# Locating the strain along [1-100] under uniaxial stress at which Sc2AlN3 (P-3m1) reaches a target mean nearest-neighbour distance

For Sc2AlN3 (P-3m1), we search for the strain along [1-100] under uniaxial stress that brings the mean nearest-neighbour distance to 2.1573 Å within 0.0006 Å. Each run is an rSCAN calculation in VASP 6.6.1. Only the settings 0, +1, +2 and +3 % can be computed, and the search is restricted to these values.

The search begins at 0 %, with a result of 2.1610 Å.

Because the first run already sat at the end of the range and came out too high, every remaining setting lies on one side of it. We therefore continued with +2 % and obtained 2.1526 Å.

From the last two runs, a linear estimate gives about +0.9 %. At +1 %, the nearest available setting, the result is 2.1570 Å.

Since this is within the tolerance, we stop here.